The target is a work function of 4.489 eV for Ga3Co (P4_2/mnm), with an accepted deviation of 0.005 eV. The required thickness of a film with (100) faces is found from a series of PBE calculations in GPAW. Calculations can be performed only at 6.3, 9.4, 12.5 and 15.7 Å.

The first run is made at 6.3 Å and gives 4.216 eV. Because the first run was placed at the end of the available range and its value was too low, the search is restricted to the settings on one side. The next run uses 9.4 Å, and 4.382 eV is obtained. The last step went in the right direction but not far enough, so the next run is made further on, at 12.5 Å. It gives 4.475 eV. Moving on in the same direction, a run at 15.7 Å is made, giving 4.487 eV. The search therefore ends, the target of 4.489 eV having been reached within the tolerance after four runs.

The table below lists each run described above, in the order of execution.

```
thickness (Å)  work function (eV)
6.3                         4.216
9.4                         4.382
12.5                        4.475
15.7                        4.487
```